We search among 11 crystals that contain indium for a crystal with a minimum direct gap of 0.50 eV, within 0.03 eV. We calculate the minimum direct gap for one candidate at a time with PBE in CP2K 2026.2. The geometries stem from an earlier relaxation at the PBEsol level. All candidates come with a known mean atomic mass, given in the following table.

```
candidate   structure  mean atomic mass (u)
In4BrCl3       P4/mmm                    81
AlGaInN3         Imm2                    42
ScInB2O6          R-3                    28
Al5InN6          P3m1                    28
In6AsP5            Cm                    77
Sc2GaIn2N5        R3m                    46
Sc5In2N7         C2/m                    39
In2O3            C2/m                    56
ScIn2N3         P-3m1                    53
Y6AlInN8         C2/m                    49
YSc2InN4           Cm                    44
```

The choice of candidates follows a trend seen in earlier results for crystals that contain indium. In these, a higher mean atomic mass usually comes with a smaller minimum direct gap. Our first calculation, for Sc5In2N7, gives 1.30 eV. To bring the value down, we move to ScIn2N3, which has a higher mean atomic mass (53 u). Its result is 1.21 eV. A higher mean atomic mass should lower the result, so we calculate In2O3, with 56 u, and find 0.93 eV. The result lies above the target, which points to In6AsP5 with its higher mean atomic mass of 77 u. It yields 0.50 eV. The crystal thus meets the target of 0.50 eV, and no further candidate is needed.